Which of 10 crystals of two elements has a minimum direct gap of 7.4 eV, to within 0.2 eV? We calculate the minimum direct gap with PW91 in GPAW, one candidate at a time. We did not relax the structures with the same method: that step had already been done with r2SCAN.

Each candidate's mean atomic mass is already available. The table below collects these values.

```
candidate  structure  mean atomic mass (u)
SiO2          P6_222                    20
CaBr2         rutile                    67
Ta2O5           Cmmm                    63
CaI2          rutile                    98
FeP2            Pnnm                    39
CaCl2         rutile                    37
InI             Cmcm                   121
CaCl2       fluorite                    37
MgF2          rutile                    21
TlI             Cmcm                   166
```

To choose the next candidate, we use a trend seen in earlier results for crystals of two elements: where the mean atomic mass is higher, the minimum direct gap is mostly smaller.

Our first candidate, TlI, has a minimum direct gap of 2.1 eV. We fall short of the target, so the next candidate is FeP2, with a lower mean atomic mass of 39 u. Its result is 0.7 eV. The result for FeP2 moved away from the target, against the rule of thumb, so the mean atomic mass is not all that counts. We continue the search. Since we are below the target, we choose a crystal with a lower mean atomic mass. MgF2, at 21 u, gives 7.3 eV. This is the crystal we were looking for, and the search ends here after three runs.